The search ran over 17 arsenic-doped crystals, looking for a substitution energy of 1.499 eV within 0.050 eV. Candidates were calculated one after another with r2SCAN+D3(BJ) in VASP. Here is the change in volume per atom for each candidate, as known from earlier calculations.

```
candidate   crystal structure                      defect  change in volume (%)
In2SeS                     Pm  As-doped, cell of 32 atoms                  0.07
ZrHf2S6                 P-3m1  As-doped, cell of 36 atoms                 -0.27
W2Te2SeS                 P3m1  As-doped, cell of 24 atoms                  0.03
TaWSe4                  P-3m1  As-doped, cell of 36 atoms                 -0.06
InSbTe2Se                 R3m  As-doped, cell of 35 atoms                 -0.85
MoSe2                     R3m  As-doped, cell of 36 atoms                 -1.12
Ga3Se2S                  P3m1  As-doped, cell of 36 atoms                 -0.57
TiMoS4                  P-6m2  As-doped, cell of 24 atoms                 -0.23
Ta2Se3S                  P3m1  As-doped, cell of 24 atoms                 -0.82
MoSeS                   P-6m2  As-doped, cell of 36 atoms                 -0.48
Sb4Te5Se                  R3m  As-doped, cell of 40 atoms                 -1.43
TaMoS4                  P-6m2  As-doped, cell of 24 atoms                  0.34
W2Mo2Te3S5               P3m1  As-doped, cell of 36 atoms                 -0.77
WSeS                    P-3m1  As-doped, cell of 24 atoms                 -0.73
Ga2SeS                    R3m  As-doped, cell of 32 atoms                 -0.32
WMo3Se5S3                P3m1  As-doped, cell of 36 atoms                 -0.09
Bi2Te3                   R-3m  As-doped, cell of 35 atoms                 -2.07
```

The choice was guided by earlier results for arsenic-doped crystals, where those with a larger change in volume per atom mostly also had a higher substitution energy. The search began with As-doped Ga2SeS, at 1.892 eV. The value was too high. Next came As-doped WSeS, a crystal with a smaller change in volume per atom (-0.73 %), and it gave 1.536 eV. This was the crystal we wanted, so we stopped there.